Screening crystals that contain tungsten by formation energy

The question is which of 13 crystals that contain tungsten has a formation energy of -2.1795 eV/atom, within 0.0300 eV/atom. The formation energy is calculated for one candidate at a time with PBE+D3(BJ) in GPAW. The mean nearest-neighbour distance of each candidate is known from earlier calculations and is listed below.

| candidate | mean nearest-neighbour distance (Å) |
|---|---|
| W2Te3Se (P-3m1) | 2.66 |
| WSeS (P-3m1) | 2.45 |
| TaWS4 (Cm) | 2.42 |
| TaReW2Se8 (P-6m2) | 2.54 |
| WSeS (R3m) | 2.45 |
| NbWSe4 (P-6m2) | 2.56 |
| NbWTe4 (Pmn2_1) | 2.75 |
| NbWSe2S2 (Pmm2) | 2.48 |
| WMo3Se8 (Pm) | 2.54 |
| WMoSe4 (P-6m2) | 2.53 |
| TaVWMoO11 (R3m) | 1.78 |
| Ti2W2Se5S3 (P3m1) | 2.48 |
| ReW2SnS8 (P3m1) | 2.45 |

The choice is guided by earlier results for crystals that contain tungsten. In these, crystals with a larger mean nearest-neighbour distance mostly also have a higher formation energy.

First candidate: NbWSe2S2, with a formation energy of -0.8803 eV/atom. Above target. The next choice is TaWS4, with a smaller mean nearest-neighbour distance of 2.42 Å, giving -1.0693 eV/atom. That is too high, so the next candidate should have a smaller mean nearest-neighbour distance: TaVWMoO11, with 1.78 Å. It gives -2.1949 eV/atom. That matches the target of -2.1795 eV/atom, and the search stops after three runs.